## A crystal with a target mean nearest-neighbour distance among crystals that contain barium

The target is a mean nearest-neighbour distance of 2.2471 Å, within 0.0100 Å, among 11 crystals that contain barium. Each candidate's mean nearest-neighbour distance is calculated in turn with rigid-ion Morse in LAMMPS. The table gives the known mean atomic mass of each candidate.

```
candidate            structure  mean atomic mass (u)
Ba4ZrSnO8                 C2/m                  63.4
Ba2TiSiO6                Fm-3m                  44.7
BaCaTiSnO6                 I-4                  44.0
Ba2CaTi3O9               P-3m1                  40.2
Ba4SiGe3O12                 P1                  49.4
Ba2Zr2Ge3O12               R-3                  45.6
Ba2Sn3O8                  C2/m                  58.4
Ba3Al2SnO8                  Cm                  50.9
Ba3TiSn2O9              P4/mmm                  56.1
BaTiO3        cubic perovskite                  46.6
Ba2SrO3                  P-3m1                  68.4
```

The choice of candidates rests on earlier results for crystals that contain barium: those with a higher mean atomic mass mostly have a larger mean nearest-neighbour distance. I started with Ba3Al2SnO8. Its mean nearest-neighbour distance comes out as 2.0552 Å. The result is below the target, so I took Ba2Sn3O8, with a higher mean atomic mass of 58.4 u. It gives 2.1297 Å. Too low. I moved to a higher mean atomic mass with Ba4ZrSnO8 (63.4 u), which gives 2.2475 Å. That meets the target of 2.2471 Å, and the search stops after three runs.